The task is to find the strain along [1-100] under uniaxial stress at which the maximum zone-centre phonon frequency without LO shift of NaAlO2 (R-3m) reaches 657.71 cm⁻¹, within 0.50 cm⁻¹, using PBE calculations in the unnamed plane-wave code. Only the settings -1, -0.5, 0, +0.5 and +1 % were available for the runs.

The first run, at −0.5 %, gives 654.74 cm⁻¹. This is too low, and one run does not show which way to go, so a second run is made at 0 %. It gives 652.21 cm⁻¹.

Linear estimation from the last two runs gives about −1.09 %. At −1 %, the closest setting available, the result is 657.49 cm⁻¹. This is within the tolerance, and the search ends after three runs.

All runs described above are listed below in the order in which they were made.

```
strain (%)	max. phonon at Γ, no LO shift (cm⁻¹)
-0.5	654.74
0	652.21
-1	657.49
```